**A screen of crystals of three elements by elastic constant C11**

Which of 10 crystals of three elements has an elastic constant C11 of 320.65 GPa, within 10.00 GPa? This is answered by calculating the elastic constant C11 of one candidate at a time, with r2SCAN in VASP.

The table below lists the formation energy of each candidate, taken from earlier calculations.

| candidate | structure | formation energy (eV/atom) |
|---|---|---|
| Hf2SN2 | P-3m1 | -2.06 |
| CsCdCl3 | cubic perovskite | -1.77 |
| GaTlSb2 | P-4m2 | -0.05 |
| MgTiN2 | P3m1 | -1.46 |
| HfTi3N4 | Pm-3m | -1.95 |
| Cu2HgI4 | I-42m | -0.42 |
| ZrSiSe4 | I4_1/amd | -0.89 |
| In3SbAs2 | I-4m2 | -0.32 |
| Al2PN | P3m1 | -0.84 |
| Al4AsP3 | I-42m | -0.72 |

Within crystals of three elements, previous results show an opposite trend between the two properties: as the formation energy increases, the elastic constant C11 mostly decreases. The next candidate is chosen with this in mind.

The search begins with GaTlSb2, which gives 75.55 GPa.

That is below the target. The next candidate therefore has a lower formation energy: ZrSiSe4, at -0.89 eV/atom, which gives 115.08 GPa.

The last result is too low, so a crystal with a lower formation energy is next: CsCdCl3, whose formation energy is -1.77 eV/atom. It gives 64.07 GPa.

The result for CsCdCl3 moved away from the target, against the rule of thumb. So the formation energy is not all that counts, and the search continues. To bring the result up, the search picks a crystal with a lower formation energy: Hf2SN2 (-2.06 eV/atom). It gives 316.69 GPa.

With this result the search is complete. It took four runs in total.